Out of 14 films with (0001) faces, one with an ionisation energy of 7.5 eV is wanted, within 0.1 eV. The ionisation energy of each candidate is calculated separately, with HSE06@PBE in GPAW. All calculations used structures that had been relaxed beforehand with PBE.

From earlier calculations, the band gap is already known for each candidate. The values are as follows.

| candidate | crystal structure | film | band gap (eV) |
|---|---|---|---|
| Al2Rh4S9(0001) | – | 8 Å, Al at the surface | 1.9 |
| Ge15P2N18(0001) | – | 8 Å, P at the surface | 2.1 |
| GeO2(0001) | P3_121 | 11.5 Å | 5.1 |
| LiTaO3(0001) | R-3 | 19.3 Å | 6.3 |
| Al2O3(0001) | R-3c | 17.5 Å | 6.5 |
| AlGaO3(0001) | R-3 | 13.4 Å | 5.3 |
| CaMg2Sb2(0001) | P-3m1 | 7.6 Å | 2.2 |
| MgSnO3(0001) | R-3 | 19.0 Å | 4.3 |
| La2O3(0001) | P-3m1 | 6.2 Å | 5.4 |
| Si15Sb2N18(0001) | – | 7 Å, Sb at the surface | 2.2 |
| GaP(0001) | R-3m | 6.4 Å | 2.5 |
| MgGeO3(0001) | R-3 | 18.6 Å | 5.3 |
| Si3N4(0001) | P6_3/m | 7.3 Å | 3.3 |
| Ga2O3(0001) | R-3c | 4.5 Å | 3.9 |

Since earlier results for films with (0001) faces mostly pair a larger band gap with a higher ionisation energy, the band gap of each candidate serves as a guide to its ionisation energy.

A first calculation for Ge15P2N18(0001) gives an ionisation energy of 6.6 eV. Since the value is too low, the next choice is Si3N4(0001), with a larger band gap of 3.3 eV. The result is 6.7 eV. This is too low, so the next candidate has a larger band gap: MgSnO3(0001), whose band gap is 4.3 eV. It gives 7.4 eV. That value is close enough to 7.5 eV, so this crystal is the one sought, found after three runs.